This workflow searches 10 crystals of space group Pm that contain sulfur for one whose band gap equals 1.476 eV to within 0.040 eV, calculating candidates one after another with HSE06@PBE in GPAW 26.7.0. A prior relaxation with rVV10 provided the crystal structures on which these calculations are based. The mean atomic mass of every candidate is already known and is listed in the table below.

```
candidate	mean atomic mass (u)
Pt2SeSO2	88.9
Ge2Sn2TeSe2S	87.5
Ge7SnSe7S	75.7
Ge2Pb2TeSe2S	109.7
Sn4TeSeSO	91.2
Pt2Sn2Se5S3	93.2
Sn4TeSeS2	93.2
Ge2SnPbS4	74.9
Ge4Te3S	88.2
Ge3SnSe2S2	69.8
```

Since, among crystals of space group Pm that contain sulfur, the band gap has mostly been smaller where the mean atomic mass is higher, the workflow takes this into account when choosing the next candidate.

The first candidate is Sn4TeSeSO, whose band gap comes out as 0.467 eV. Since the result lies below the target, a crystal with a lower mean atomic mass is taken next: Ge3SnSe2S2, at 69.8 u, which gives 1.498 eV. This crystal satisfies the target within the tolerance, which ends the search after two runs.